At which biaxial strain in the (001) plane does the strain normal to the plane of Sn2TeSe (Amm2) reach -0.50 %, within 0.06 %? This is determined by calculations with rev-vdW-DF2 in Quantum ESPRESSO. Calculations can be carried out at -3, -1.5, +1.5 and +3 % and at no other settings.

Run 1, at +1.5 %: -0.21 %. The value so far is too high. Since a crystal that is stretched in a plane usually gets thinner across it, the next setting was taken on the side this indicates: +3 %, which gave -0.54 %. This falls within the tolerance, so no further settings were tried. For exactly -0.50 %, interpolation between runs gives about +2.82 %.